### Zn2TeSe (P-4m2): finding the share of Se replaced by S that gives a chosen lattice parameter a

The question is which share of Se replaced by S gives Zn2TeSe (P-4m2) a lattice parameter a of 4.0778 Å, to within 0.0050 Å. I answered it with PBEsol calculations in VASP. Runs are only available at 0, 25, 50, 75 and 100 %.

First run at 100 %, result 4.0511 Å.

50 % comes next, because the first run sat at the limit of the settings and fell short, leaving only one side. It gives 4.0996 Å.

A straight line through the last two runs reaches the target at about 72 %. The nearest available setting is 75 %, which gives 4.0756 Å.

Close enough to 4.0778 Å, so that ends the search after three runs.